Goal: find the biaxial strain in the (001) plane at which the mean nearest-neighbour distance of Si (diamond) reaches 2.3307 Å, within 0.0010 Å. Calculated with PBEsol in ABINIT 10.8.3. The available settings are -2.25, -1.5, -0.75 and 0 %. Nothing in between can be run.

First calculation at 0 % gives 2.3518 Å.
So far the value is too high. We know that stretching a crystal usually moves its atoms apart. That points to −0.75 %, which gives 2.3447 Å.
A line through the last two points hits the target near −2.23 %. Closest option is −2.25 %. Got 2.3308 Å.
−2.25 % works. Value 2.3308 Å, on target. Three runs in all.